### The share of Cd replaced by Zn required for a prescribed lattice parameter b in HgCdTe2 (P3m1)

For HgCdTe2 (P3m1), I determine with Stillinger-Weber calculations in LAMMPS the share of Cd replaced by Zn at which the lattice parameter b comes to 4.5009 Å within 0.0070 Å. Calculations were feasible at 0, 25, 50, 75 and 100 % and at no other setting.

At 0 %, the first calculation yields 4.5747 Å. I began at an extreme of the setting range and obtained a value above the target. That left settings on one side only, and I continued with 25 %, which yielded 4.5369 Å. A straight line through the last two runs reaches the target at about 49 %. The nearest available setting is 50 %, which gives 4.4993 Å. The result agrees with 4.5009 Å within the tolerance, which concluded the search. In total I made three runs.